# Finding a target longitudinal speed of sound among crystals of two elements

Candidates come from a set of 14 crystals of two elements, and PET-MAD-S 1.6 calculations in UPET 0.3.1 give the longitudinal speed of sound of each in turn until one reaches 6.0 km/s, within 0.1 km/s.

The table below collects the volume per atom of the candidates from earlier calculations.

```
candidate             volume per atom (Å³)
HfS2 (Fd-3m)                         23.14
RuGe (P2_13)                         14.44
PbSe (rock salt)                     29.60
Cu3W4 (P6/mmm)                       13.94
TaC (rock salt)                      11.10
AlRh7 (Fm-3m)                        13.62
ZrZn3 (Fm-3m)                        15.98
NbMo2 (Fmmm)                         16.45
TaN (WC type)                        10.74
InI (CsCl type)                      37.73
LiI (rock salt)                      26.84
Cu3Ir (Cu3Au type)                   12.21
MgTe (P6_422)                        30.18
Zn2Pt (antifluorite)                 17.37
```

The choice follows a trend in earlier results for crystals of two elements: where the volume per atom is larger, the longitudinal speed of sound is mostly lower. First, we calculate HfS2 and obtain 3.9 km/s. Too low, so we turn to TaN, whose volume per atom of 10.74 Å³ is smaller. It gives 6.1 km/s. This crystal matches the target of 6.0 km/s, so no further candidate is needed.